The question here is at which strain along [001] under uniaxial stress the volume per atom of Hg5TeSe4 (I-4m2) reaches 29.064 Å³, within 0.010 Å³, and we answer it with Stillinger-Weber calculations in LAMMPS. What we have to work with is a fixed set of settings, namely -3, -2, -1 and 0 %.

Our opening run at 0 % yields 29.200 Å³.

The value so far is too high, and since stretching a crystal usually gives it more volume, the next setting to try is −2 %, which gives 29.069 Å³. That is within the tolerance of the target, so the search stops here.